The question was which of 12 films that contain magnesium had an ionisation energy of 6.8 eV, within 0.1 eV. We calculated the ionisation energy one candidate at a time, with HSEsol in VASP. The crystal structures had been relaxed with r2SCAN before these calculations. Each candidate had a band gap from previous calculations. These values are listed below.

```
candidate        crystal structure    film  band gap (eV)
MgZn2CdO4(010)                Amm2   8.0 Å          0.646
MgZn3CdSe5(100)               Imm2   6.1 Å          2.628
MgV2O6(010)                   C2/m   3.5 Å          4.110
MgCdS2(11-20)                  R3m   6.1 Å          3.379
MgZnO2(001)               I4_1/amd   6.4 Å          2.819
MgCdSe2(11-20)                R-3m   7.9 Å          1.355
MgSiAs2(110)                 I-42d  10.5 Å          1.596
Mg2Ge(311)            antifluorite  17.3 Å          0.346
MgTe(001)                rock salt  17.9 Å          1.190
MgZn4S5(11-20)                 R3m   5.8 Å          3.810
MgZnSe2(10-10)                R-3m   4.4 Å          0.889
MgSb2O6(100)              P4_2/mnm   9.4 Å          3.360
```

Earlier results for films that contain magnesium showed a pattern. Those with a larger band gap mostly had a higher ionisation energy. This guided the choice.

1. First came MgV2O6(010). Its ionisation energy was 8.6 eV.
2. This was too high. We picked MgZn3CdSe5(100), with a smaller band gap of 2.628 eV. The result was 6.3 eV.
3. We drew a straight line through the last two results. It reached the target at a band gap of about 2.950 eV. The closest remaining candidate was MgZnO2(001) (2.819 eV). It gave 5.5 eV.
4. This time the rule of thumb failed. MgZnO2(001) was further from the target. So band gap was not all that counted, and we continued. To bring the value up, MgZn4S5(11-20) is chosen for its larger band gap of 3.810 eV. It yields 6.8 eV.

This was the crystal we were looking for. The search stopped.